To find which of 9 crystals that contain titanium reaches a formation energy of -0.983 eV/atom within 0.100 eV/atom, the candidates are calculated one by one with PBE in Quantum ESPRESSO. Values of the mean nearest-neighbour distance, known from earlier calculations, are collected below for all candidates.

<table>
<tr><th>candidate</th><th>structure</th><th>mean nearest-neighbour distance (Å)</th></tr>
<tr><td>CsTiBr3</td><td>P6_3/mmc</td><td>2.9151</td></tr>
<tr><td>TiNb2CN2</td><td>P-6m2</td><td>2.2064</td></tr>
<tr><td>YTiO3</td><td>P3m1</td><td>2.1272</td></tr>
<tr><td>TiTaN2</td><td>P-6m2</td><td>2.1900</td></tr>
<tr><td>TiSiGe</td><td>Imm2</td><td>2.7082</td></tr>
<tr><td>Hf3Ti5N8</td><td>P4mm</td><td>2.1160</td></tr>
<tr><td>TiGe2SnO6</td><td>Pmm2</td><td>1.9723</td></tr>
<tr><td>CaTi2PbO6</td><td>P4mm</td><td>1.9746</td></tr>
<tr><td>Ti3Nb</td><td>Amm2</td><td>2.8280</td></tr>
</table>

Among crystals that contain titanium, a larger mean nearest-neighbour distance has mostly gone with a higher formation energy in earlier results, and the choice of candidates follows this.

1. For Hf3Ti5N8, the first candidate, the formation energy comes out as -1.714 eV/atom.
2. To bring the value up, the next candidate is TiNb2CN2, whose mean nearest-neighbour distance is larger at 2.2064 Å. The result is -0.933 eV/atom.

With this result inside the tolerance, the search among crystals ends after two runs.